This entry finds the strain along [100] under uniaxial stress at which the volume per atom of BaCu2S2 (I4/mmm) reaches 18.95 Å³, within 0.02 Å³. Calculations with PET-MAD-S 1.6 in UPET supply each value. Runs are possible at -2, -1, 0, +1 and +2 % only.

Starting at 0 %, the calculation gives 19.01 Å³. The current value is too high. It is known that stretching a crystal usually gives it more volume. This points the search to -2 %, and the run there gives 18.79 Å³. A straight line through the last two runs reaches the target at about -0.5 %. The nearest available setting is -1 %, and it gives 18.90 Å³. Between the neighbouring settings -1 % and 0 % the result passes 18.95 Å³, yet neither setting reaches the tolerance. The search reports -1 % as the closest, with 18.90 Å³, and estimates from a straight line that the target lies at about -0.5 %.